For GaN (wurtzite), we look for the biaxial strain in the (0001) plane giving a band gap of 2.602 eV, accepting results within 0.004 eV. The calculations use r2SCAN+D3(BJ) in GPAW 26.7.0. All structures were first relaxed with PBEsol and then used unchanged in the calculations. The permitted settings are fixed at -2.25, -1.5, -0.75 and 0 %, and no other values can be requested.

Starting at 0 % gives a value of 2.524 eV. With the first run at the limit of the range giving too low a value, the remaining settings all lie on one side of it. Of these, -0.75 % is taken next. The result is 2.561 eV. The last two runs, joined by a straight line, point to about -1.58 %. Running at the nearest available setting, -1.5 %, gives 2.589 eV. The change was in the right direction but too small, so we go further, to -2.25 %, which yields 2.604 eV. This lies within the tolerance, so the search ends.